Among 10 films with (100) faces, we look for one with an ionisation energy of 5.2 eV, within 0.1 eV. The ionisation energy is calculated for one candidate at a time with PBE+D4 in CP2K. The crystal structures used here had been relaxed beforehand with a different method, PBEsol. The starting point is the band gap of each candidate, which earlier calculations have already supplied:

```
candidate         crystal structure                     film  band gap (eV)
CsAg3S2(100)                   C2/m                   21.9 Å          0.466
Ga3In3SbAs5(100)                  –  12 Å, Sb at the surface          0.959
GaIn2As2N(100)                 Imm2                    7.7 Å          0.816
In5Sb2As3(100)                I-4m2                    4.4 Å          0.956
Sr4Sb2O(100)                 I4/mmm                    4.9 Å          0.859
Cd3Hg2Te5(100)                I-4m2                    4.6 Å          1.835
CsSrBr3(100)                   Pnma                    4.2 Å          3.682
Ca4P2O(100)                  I4/mmm                   11.1 Å          0.185
Al5As3P2(100)                  Imm2                    7.9 Å          1.302
In3AsP2(100)                  I-4m2                    8.4 Å          1.144
```

In earlier results for films with (100) faces, the band gap and the ionisation energy have mostly risen together, so that a larger band gap meant a higher ionisation energy. The search follows this trend. First in line is CsAg3S2(100), with a result of 4.0 eV. Too low, so we move to a larger band gap. The choice is Cd3Hg2Te5(100), whose band gap is 1.835 eV, and its result is 5.2 eV. The target of 5.2 eV has now been reached closely enough, and this crystal ends the search after two runs.